# Biaxial strain in the (0001) plane as a handle on the mean nearest-neighbour distance of TiTaC2 (R-3m)

The question is at which biaxial strain in the (0001) plane the mean nearest-neighbour distance of TiTaC2 (R-3m) reaches 2.1862 Å, within 0.0008 Å. I answered it with PBEsol calculations in VASP 6.6.1. For reference, the setup only allows runs at -0.5, 0, +0.5 and +1 %.

I started at 0 % and got 2.1806 Å. The value so far is too low. Since stretching a crystal usually moves its atoms apart, the next setting to try is +0.5 %, which gave 2.1861 Å. Good enough, as it's inside the tolerance, and the search ends there.